Screening films that contain magnesium for density of states near the Fermi level

The aim is a crystal among 11 films that contain magnesium whose density of states near the Fermi level is 0.495 states/eV per atom, within 0.030 states/eV per atom. The density of states near the Fermi level is obtained with PBE in GPAW 26.7.0 for one candidate after another. For each candidate, the mean nearest-neighbour distance is known from earlier calculations:

| candidate | crystal structure | film | mean nearest-neighbour distance (Å) |
|---|---|---|---|
| MgIn2(0001) | – | 7 Å, In at the surface | 2.96 |
| Ca6MgAu(100) | C2/m | 11.8 Å | 3.00 |
| CaMg(11-20) | – | 7 Å, Ca at the surface | 3.32 |
| Mg7In2Au3(0001) | – | 13 Å, In at the surface | 2.80 |
| Li2Mg(100) | Cmcm | 7.3 Å | 2.82 |
| Mg3Au(0001) | P6_3/mmc | 8.5 Å | 2.79 |
| YMg(110) | CsCl type | 10.8 Å | 3.25 |
| MgMnGe(100) | P4/nmm | 5.8 Å | 2.56 |
| MgTl2(0001) | – | 7 Å, Tl at the surface | 2.96 |
| MgCu2SnSe4(100) | C2/m | 12.6 Å | 2.52 |
| MgCuAs(001) | P4/nmm | 19.0 Å | 2.63 |

Earlier data on films that contain magnesium show that the density of states near the Fermi level is mostly higher where the mean nearest-neighbour distance is larger. This holds for films that contain magnesium and directs the search.

The search starts with MgCu2SnSe4(100), which gives 0.393 states/eV per atom. With the value too low, the next candidate is MgCuAs(001), with a larger mean nearest-neighbour distance (2.63 Å). It yields 0.083 states/eV per atom. MgCuAs(001) goes against the rule of thumb and moves away from the target. Other factors than the mean nearest-neighbour distance play a part, and the search goes on. Since the value is below the target, MgIn2(0001) is chosen for its larger mean nearest-neighbour distance of 2.96 Å. Its result is 0.520 states/eV per atom. This is the crystal sought. The search took three runs.